The task: find, among 12 crystals that contain indium, one with a formation energy of −0.276 eV/atom, to within 0.050 eV/atom. Each candidate is calculated separately with PBEsol in Quantum ESPRESSO.

From earlier calculations, the mean nearest-neighbour distance of each candidate is known:

| candidate | mean nearest-neighbour distance (Å) |
|---|---|
| InTlBi2 (P4/mmm) | 3.3145 |
| GaInN2 (P3m1) | 1.9943 |
| Al3InN4 (Cm) | 1.9203 |
| Ga3InAs4 (P-43m) | 2.4832 |
| AlIn3P4 (Pmmm) | 2.6786 |
| InAgSn (half-Heusler) | 2.9006 |
| InCuPtPb (F-43m) | 2.8939 |
| In3BiP2 (I-4m2) | 2.6282 |
| AlIn4Sb3As2 (R3m) | 2.6903 |
| In2AuSn2 (I4mm) | 3.1076 |
| Al4Ga3InO12 (R3) | 1.8966 |
| GaIn3Sb4 (P-43m) | 2.7281 |

Earlier results for crystals that contain indium give a useful rule. A larger mean nearest-neighbour distance mostly comes with a higher formation energy. So the mean nearest-neighbour distance guides the choice. We start with AlIn4Sb3As2. The result is −0.116 eV/atom. Too high. We move to a smaller mean nearest-neighbour distance and pick In3BiP2, whose mean nearest-neighbour distance is 2.6282 Å. This gives −0.049 eV/atom. This is further from the target, not closer. So mean nearest-neighbour distance does not explain everything. The search continues after In3BiP2. Since the result is too high, we choose a crystal with a smaller mean nearest-neighbour distance. This is Ga3InAs4, at 2.4832 Å. Its result is −0.267 eV/atom. So Ga3InAs4 is the answer. Its value of −0.267 eV/atom meets the target of −0.276 eV/atom.